Search over biaxial strain in the (001) plane for a chosen density of ZrTiN2 (P4/mmm)

The question is which biaxial strain in the (001) plane brings the density of ZrTiN2 (P4/mmm) to 6.34 g/cm³, within 0.02 g/cm³. Each run uses PBE in VASP. Available settings for runs: -2.4, -1.2, 0, +1.2 and +2.4 %, and none in between.

Run one: -1.2 %, with 6.41 g/cm³. It is known that stretching a crystal usually lowers its density. With the current value too high, the next setting is +1.2 %, giving 6.18 g/cm³. The last two runs, joined by a straight line, point to about -0.5 %. 0 % is the closest available and gives 6.29 g/cm³. Neither -1.2 % nor 0 % gives a result within tolerance of the target, 6.34 g/cm³, although the target lies between their results. The nearer one is 0 % (6.29 g/cm³). By a straight line between the two, the target would be reached at about -0.5 %.